Identification of a crystal with a specified band gap among films that contain chlorine

PBEsol calculations in VASP 6.6.1 are used to identify, among 11 films that contain chlorine, a crystal whose band gap equals 4.516 eV within 0.100 eV. One candidate is calculated at a time. For each candidate, the mean nearest-neighbour distance obtained in earlier calculations is summarised in the table below.

```json
[
  {"candidate": "Na2AgCl3(001)", "crystal structure": "–", "film": "8 Å, Na at the surface", "mean nearest-neighbour distance (Å)": 2.716},
  {"candidate": "Cs2BrClO6(010)", "crystal structure": "Cm", "film": "9.6 Å", "mean nearest-neighbour distance (Å)": 1.896},
  {"candidate": "CsCl(001)", "crystal structure": "rock salt", "film": "3.5 Å", "mean nearest-neighbour distance (Å)": 3.450},
  {"candidate": "SrCl2(010)", "crystal structure": "Pnnm", "film": "10.0 Å", "mean nearest-neighbour distance (Å)": 2.823},
  {"candidate": "RbKCl2(110)", "crystal structure": "–", "film": "9 Å, Rb at the surface", "mean nearest-neighbour distance (Å)": 3.092},
  {"candidate": "Cd2AsCl(11-20)", "crystal structure": "P3m1", "film": "4.4 Å", "mean nearest-neighbour distance (Å)": 2.526},
  {"candidate": "K4NaCl5(010)", "crystal structure": "Immm", "film": "12.3 Å", "mean nearest-neighbour distance (Å)": 3.003},
  {"candidate": "K2PtCl6(110)", "crystal structure": "Fm-3m", "film": "10.3 Å", "mean nearest-neighbour distance (Å)": 2.526},
  {"candidate": "NaCl(110)", "crystal structure": "rock salt", "film": "9.9 Å", "mean nearest-neighbour distance (Å)": 2.735},
  {"candidate": "ZnCl2(110)", "crystal structure": "I-42d", "film": "7.8 Å", "mean nearest-neighbour distance (Å)": 2.200},
  {"candidate": "Al2Sn2BrN4Cl(100)", "crystal structure": "–", "film": "7 Å, Cl at the surface", "mean nearest-neighbour distance (Å)": 1.985}
]
```

Candidates are selected on the basis that, for films that contain chlorine, earlier results mostly link a larger mean nearest-neighbour distance with a larger band gap.

Calculation of the first candidate, K2PtCl6(110), gives 1.772 eV. The result lies below the target, and the next candidate is therefore CsCl(001), whose mean nearest-neighbour distance is larger at 3.450 Å. A value of 4.516 eV is obtained. With this value, the target of 4.516 eV is reached, and this crystal was taken as the answer after two runs.